A maximum gap near the Fermi level of 6.9 eV, within 0.2 eV, is the target for a search among 11 point defects in crystals that contain aluminium. Each candidate is calculated in turn with PBEsol in VASP.

Listed below is the distance to the site's neighbours of every candidate, as known from earlier calculations.

```
candidate   crystal structure                      defect  mean distance to neighbours (Å)
AlF3                ReO3 type                      25% Zn                           1.9439
InAlSb2                 P-4m2  Ge-doped, cell of 32 atoms                           2.5508
ScAl3O6                    R3  Lu-doped, cell of 40 atoms                           2.1995
ScAlInN3                 P3m1  Hg-doped, cell of 36 atoms                           2.2347
AlGa5P6                    Cm                    6.67% Si                           2.2806
AlGa5As2P4               P3m1                      20% Zn                           2.3678
Al4SbP3                    Cm  Ge-doped, cell of 32 atoms                           2.4436
Al4AsP3                   R3m  Ge-doped, cell of 32 atoms                           2.4446
Al2GaB2N5                  Cm                      25% Mg                           2.0002
Al2Ga3InN6              P-4m2  Cd-doped, cell of 48 atoms                           2.1900
NbAlO4                   C2/m                    16.7% Sn                           2.0579
```

Among point defects in crystals that contain aluminium, a larger distance to the site's neighbours has mostly gone with a smaller maximum gap near the Fermi level in earlier results. The choice of candidate is guided by this.

Calculation of the first candidate, Cd-doped Al2Ga3InN6, yields 1.3 eV.

A smaller distance to the site's neighbours is sought because the last value is too low. The candidate AlF3 with 25% Zn (1.9439 Å) is taken and gives 7.0 eV.

This crystal is therefore the one sought, and the search ends after two runs.